Using CP2K with PBE, runs at several values of the pressure are made until the minimum direct gap of NaAuRe2O8 (I-4) is within 0.01 eV of 1.27 eV. All calculations start from structures that had already been relaxed with PBEsol. Runs are available only at the following settings: 0, 1.5, 3, 4.5 and 6 GPa.

Starting at 3 GPa, the calculation gives 1.19 eV.

That is too low. One run does not show which way to go, so a second run follows at 0 GPa. It gives 1.29 eV.

The results at 0 GPa and 3 GPa bracket the target. A run at 1.5 GPa, in between, gives 1.24 eV.

Between 0 GPa and 1.5 GPa there is no available setting, and neither of them comes within the tolerance of the target. The target, 1.27 eV, still lies between their two results. The closer of the pair is 0 GPa, at 1.29 eV, and a straight-line estimate places the target at about 0.6 GPa.